At which share of Si replaced by C does the volume per atom of Si (P6_3/mmc) reach 17.783 Å³, within 1.000 Å³? Calculations with PBEsol in VASP answer this. Calculations are available only at the following settings: 0, 25, 50, 75 and 100 %.

We start at 25 % and obtain 14.745 Å³. This lies below the target. To learn which way the value moves, we add a run at 50 %, and it gives 10.357 Å³. A linear estimate from the last two runs puts the target at about 8 %. The nearest setting we can use is 0 %, and it gives 20.054 Å³. The results for 0 % and 25 % enclose the target of 17.783 Å³. These two settings are neighbours, so there is nothing in between to try, and neither result lies within the tolerance. The closest result is the one for 0 %, namely 20.054 Å³. On a straight line between the two, the target corresponds to roughly 11 %.

To summarize, the table that follows gives each run in turn, in the order in which they were made.

```json
[
  {"share replaced (%)": 25, "volume per atom (Å³)": 14.745},
  {"share replaced (%)": 50, "volume per atom (Å³)": 10.357},
  {"share replaced (%)": 0, "volume per atom (Å³)": 20.054}
]
```